## Screening crystals of space group P-6m2 for a given maximum zone-centre phonon frequency without LO shift

Question: which of 9 crystals of space group P-6m2 reaches a maximum zone-centre phonon frequency without LO shift of 422.6 cm⁻¹, within 10.0 cm⁻¹? Candidates are taken one by one and calculated with SevenNet-l3i5 in SevenNet. The table below collects the bulk modulus for every candidate, as found in earlier calculations.

\begin{tabular}{lr}
\hline
candidate & bulk modulus (GPa) \\
\hline
Ta2Mo3C5 & 286.53 \\
La3ScGe3 & 51.30 \\
TiNbAlC & 150.95 \\
Mg14AgSb & 40.80 \\
EuAl9NiPd & 83.94 \\
AlCo4Ge & 194.57 \\
Ti6GaAs & 138.56 \\
W2MoN3 & 376.80 \\
Ni5Pd & 221.67 \\
\hline
\end{tabular}

The choice is guided by a trend seen earlier for crystals of space group P-6m2. Those with a higher bulk modulus mostly show a higher maximum zone-centre phonon frequency without LO shift.

The first candidate is Ta2Mo3C5, with a maximum zone-centre phonon frequency without LO shift of 692.2 cm⁻¹. That is above the target, so the next candidate has a lower bulk modulus: EuAl9NiPd, at 83.94 GPa. It gives 461.9 cm⁻¹. From the last two results, a straight line meets the target at a bulk modulus of roughly 49.37 GPa. Among those left, La3ScGe3 is nearest with 51.30 GPa, and its result is 226.6 cm⁻¹. The runs are finished, with no crystal reaching the target. The search rule and the results collected so far suggest a bulk modulus between 51.30 GPa and 83.94 GPa. Among the candidates not yet tried, none falls between these two values. The best result came from EuAl9NiPd, at 461.9 cm⁻¹.